**GaTe (single layer): choice of strain along the line at right angles to a shortest lattice vector under uniaxial stress for a target band gap**

This entry looks for the strain along the line at right angles to a shortest lattice vector under uniaxial stress at which GaTe (single layer) has a band gap of 2.322 eV, within 0.010 eV. The runs use HSE06@PBE in GPAW 26.7.0. Structures were relaxed beforehand with PBEsol. The settings that can be computed are 0, +1, +2 and +4 %.

The search starts at 0 %. The result there is 2.027 eV. An extreme setting was tried first. The value it gave was too low. Only one direction is left open. With +1 %, the value is 2.123 eV. The next setting comes from a straight line through the last two runs, which gives about +3.1 %. The nearest available choice is +4 %. The run there gives 2.320 eV. The search ends here, after three runs. The result is within the tolerance.